The task: find the biaxial strain in the (001) plane at which MnRu2Si (Heusler) has a volume per atom of 12.9 Å³, within 0.1 Å³. We calculate with PBEsol in VASP. We treat the settings as a discrete list: -1.5, 0, +1.5 and +3 %. A run at any value outside this list is not possible.

We start with 0 % and obtain 12.5 Å³. The last value is too low, and stretching a crystal usually gives it more volume. So we step to +1.5 %, where the calculation returns 12.7 Å³. A linear estimate from the last two runs points to about +3.0 %. We run at +3 %, the closest setting we have, and get 12.9 Å³. That value lies close enough to the target, 12.9 Å³, and we stop after three runs.